## On the pressure required for a given lattice parameter a of YAl7N8 (P4/mmm)

Which pressure brings the lattice parameter a of YAl7N8 (P4/mmm) to 3.001 Å, within 0.001 Å? Calculations with PET-OMAD-S in UPET can answer this. The available settings are limited to 0, 1.5, 3 and 4.5 GPa, so the answer has to be taken from among these.

At 3 GPa, the calculation gives 2.998 Å.

Because pressure usually shortens the lattice parameters, and the current value is too low, the appropriate next step is 1.5 GPa. The run there gives 3.005 Å. The target of 3.001 Å falls between the results obtained at the neighbouring settings 1.5 GPa and 3 GPa. Neither is within the tolerance, so no setting is found. The closest result is the one for 3 GPa, namely 2.998 Å. A linear estimate between the two points gives about 2.4 GPa.